We look for the biaxial strain in the (010) plane at which TiNbV2O8 (Pm) has a maximum atomic spin moment of 1.111 μB, within 0.009 μB, and run PBEsol calculations in GPAW to find it. Runs exist only at the following settings: -2, -1, 0, +1 and +2 %.

The search begins at −1 %, which gives 1.175 μB. The result exceeds the target. To learn which way to move, we add a run at +1 % and get 1.255 μB. A linear estimate from the last two runs puts the target near −2.6 %. We run at −2 %, the closest setting available, and obtain 1.105 μB. This lies within the tolerance, so the search stops.